We search 10 scandium vacancies for a defect formation energy of 3.0 eV, within 0.4 eV. Each candidate needs its own calculation. These use PBEsol in VASP 6.6.1.

We start from known values. The table shows the outward shift of the neighbours of each candidate, taken from earlier calculations.

```
candidate   crystal structure                                      defect  mean outward shift of neighbours (Å)
ScSn3                P6_3/mmc                Sc vacancy, cell of 23 atoms                                −0.041
ScInO3                    R32                Sc vacancy, cell of 39 atoms                                 0.204
YSc3In2N6                Pmm2  Sc vacancy (site 3 of 3), cell of 23 atoms                                 0.199
Sc2AlInN4                R-3m                Sc vacancy, cell of 31 atoms                                 0.117
Sc2Ni2SnTe                R3m  Sc vacancy (site 1 of 2), cell of 23 atoms                                −0.020
ScAlAg2               Heusler                Sc vacancy, cell of 31 atoms                                −0.383
Sc3AlN4                P4/mmm  Sc vacancy (site 2 of 2), cell of 31 atoms                                 0.123
ScInCu2O4               P-3m1                Sc vacancy, cell of 31 atoms                                 0.222
LaScIr4                 F-43m                Sc vacancy, cell of 23 atoms                                 0.017
ScNi2             cubic Laves                Sc vacancy, cell of 23 atoms                                −0.058
```

Among scandium vacancies, a larger outward shift of the neighbours mostly goes with a higher defect formation energy. This is known from earlier results. It guides the choice of candidates.

The first candidate is the Sc vacancy in ScAlAg2. Its defect formation energy comes out as 1.7 eV. The result is below the target. The next candidate should have a larger outward shift of the neighbours. We take the Sc vacancy in ScNi2, whose outward shift of the neighbours is −0.058 Å. It gives 0.5 eV. Against the rule of thumb, the Sc vacancy in ScNi2 moved the result away from the target. So the outward shift of the neighbours does not explain everything. The search continues. We are below the target. Next is the Sc vacancy in LaScIr4, with a larger outward shift of the neighbours of 0.017 Å. Its result is 3.0 eV. The tolerance is met. We have found the crystal we were looking for.